### Finding the biaxial strain in the (010) plane that gives W2MoN3 (Amm2) a chosen mean nearest-neighbour distance

Using VASP 6.6.1 with PBE, runs at several values of the biaxial strain in the (010) plane are made until the mean nearest-neighbour distance of W2MoN3 (Amm2) is within 0.0040 Å of 2.1860 Å. Runs are available only at the following settings: -3, -1.5, 0, +1.5 and +3 %.

A first run at +3 % yields 2.2171 Å. The value so far is too high. Since stretching a crystal usually moves its atoms apart, the next setting to try is +1.5 %, and it gives 2.2019 Å. A straight line through the last two runs reaches the target at about -0.1 %. The nearest available setting is 0 %, which gives 2.1865 Å. This result is close enough to the target of 2.1860 Å, and the search stops after three runs.